This search asks which share of As replaced by P gives LiZnAs (half-Heusler) a mean nearest-neighbour distance of 2.5109 Å, to within 0.0040 Å. Each step is an r2SCAN calculation in the unnamed plane-wave code. We can compute the crystal only at 0, 25, 50, 75 and 100 %.

We start at 75 % and obtain 2.4844 Å.

That is too low, and one run does not show which way to go, so we try 100 %. It gives 2.4704 Å.

A straight line through the last two runs reaches the target at about 28 %. The nearest available setting is 25 %, and it gives 2.5136 Å.

That is within the tolerance, so the search stops here.